For YZrCl2 (single layer), the biaxial strain in its plane giving a film height of 5.909 Å within 0.007 Å is sought through PET-MAD-S 1.6 calculations in UPET 0.3.1. We considered exclusively the values 0, +1.2, +2.4 and +3.6 %.

We start at 0 % and obtain 6.054 Å. An initial calculation at the limit of the range gave a value above the target. Only settings in one direction are therefore left, and +1.2 % follows with 6.007 Å.

The linear estimate from the last two runs is about +3.7 %. At +3.6 %, nearest to it, the result is 5.906 Å. Agreement with the target of 5.909 Å is within the tolerance, which concludes the search after three runs.